### The maximum zone-centre phonon frequency without LO shift of crystals of four elements: a screening

Calculations with PBEsol in the unnamed plane-wave code, one candidate at a time, should find which of 11 crystals of four elements has a maximum zone-centre phonon frequency without LO shift of 424.2 cm⁻¹ within 20.0 cm⁻¹.

We know the bulk modulus of each candidate from earlier calculations, and the table shows these values.

| candidate | bulk modulus (GPa) |
|---|---|
| Al2GaIn2P5 (R3m) | 77 |
| In3SbAsP (P3m1) | 53 |
| ScAl2GaO6 (R3) | 217 |
| Mg2ZnCd2Te5 (R3m) | 40 |
| HfTiPC (P4/mmm) | 180 |
| Cs4GeSnCl12 (R-3m) | 11 |
| ZrPtRuSi2 (I-4m2) | 209 |
| ScZnAlO4 (Imma) | 175 |
| AlGaInN3 (Cm) | 172 |
| Hf2SiGeS2 (P-4m2) | 142 |
| K2TaBiO6 (Fm-3m) | 152 |

The choice follows a trend from earlier results for crystals of four elements: those with a higher bulk modulus mostly have a higher maximum zone-centre phonon frequency without LO shift.

For ScZnAlO4, the first candidate, the calculated maximum zone-centre phonon frequency without LO shift is 676.7 cm⁻¹. The result lies above the target. We therefore turn to Al2GaIn2P5, whose bulk modulus of 77 GPa is lower, and obtain 445.7 cm⁻¹. The last two points, on a straight line, place the target near a bulk modulus of 68 GPa. We choose In3SbAsP, whose bulk modulus of 53 GPa comes closest, and obtain 295.1 cm⁻¹. The search ends here without a match. The results so far, together with the rule that guides the search, place the wanted crystal at a bulk modulus between 53 GPa and 77 GPa, but none of the untried candidates falls in that range. The closest result is that of Al2GaIn2P5, at 445.7 cm⁻¹.